The aim is to find the strain along [1-100] under uniaxial stress at which W2Se3S (P3m1) has a band gap of 1.056 eV, within 0.003 eV. The band gap is calculated with r2SCAN+D3(BJ) in VASP 6.6.1. The settings at which a run can be performed are -0.75, 0, +0.75 and +1.5 %, and no intermediate values are available.

The first run, at +0.75 %, gives 0.990 eV.

Since the value is too low and its dependence on the setting is not yet known, a second run is made at +1.5 %. It gives 0.926 eV.

The last two runs define a straight line that meets the target at about −0.02 %. At 0 %, the nearest setting available, the result is 1.054 eV.

That lies within the tolerance, so no further run is needed. Total: three runs.